The aim is to find the biaxial strain in its plane at which the effective electron mass of WMoTe2S2 (single layer) reaches 0.37 mₑ, within 0.01 mₑ. Calculations with PBEsol in GPAW answer this. Each calculation must use one of the settings 0, +1.2, +2.4 and +4.8 %. Settings outside this list are not available.

The initial setting is 0 %. It gives 0.49 mₑ. The first run was made at an extreme setting. Its result was too high. This left only the settings on one side as candidates. The next choice was +1.2 %, which gave 0.45 mₑ.

The last step went the right way but not far enough. The next run is at +4.8 %, further on. It gives 0.37 mₑ. This value is within the tolerance. The search ends after three runs.